### Control of the density of Hf3TiN4 (Pm-3m) by the biaxial strain in the (111) plane

The task is to find the biaxial strain in the (111) plane at which Hf3TiN4 (Pm-3m) has a density of 11.85 g/cm³, within 0.01 g/cm³, using SevenNet-0 in SevenNet. Calculations are available only at the following settings: -1, 0, +1 and +2 %.

The search begins at 0 %, with a result of 11.76 g/cm³. The value so far is too low. Since stretching a crystal usually lowers its density, the next run uses -1 %, which gives 11.85 g/cm³. With this value inside the tolerance, the search is complete after two runs.